Results of the volume per atom search over crystals of three elements

To find which of 10 crystals of three elements reaches a volume per atom of 13.5 Å³ (within 0.5 Å³), I calculated candidates one after the other using PBE in VASP 6.6.1.

The mean atomic mass was already known for every candidate, as listed below.

| candidate | structure | mean atomic mass (u) |
|---|---|---|
| AlCo2Cu | P-6m2 | 52.1 |
| Al2CoPt | Imm2 | 77.0 |
| CsCuCl3 | P6_3/mmc | 60.6 |
| MgHg5O6 | Cm | 93.6 |
| Pt4Si3Ge3 | P-6m2 | 108.2 |
| ZrTiS4 | P4/nbm | 44.6 |
| In2CdGe2 | I4_1/amd | 97.5 |
| Mg2Ni3N | R-3m | 39.8 |
| SiGeO4 | I4_1/amd | 27.5 |
| EuZnSe2 | R-3m | 93.8 |

Among crystals of three elements, a higher mean atomic mass has mostly gone with a larger volume per atom in earlier results. That steered which candidate I picked next.

1. First up was MgHg5O6, with a result of 17.4 Å³.
2. The value was above the target. Going to a lower mean atomic mass meant Al2CoPt, at 77.0 u, which gave 13.2 Å³.

This one fits, and the search ended after two runs.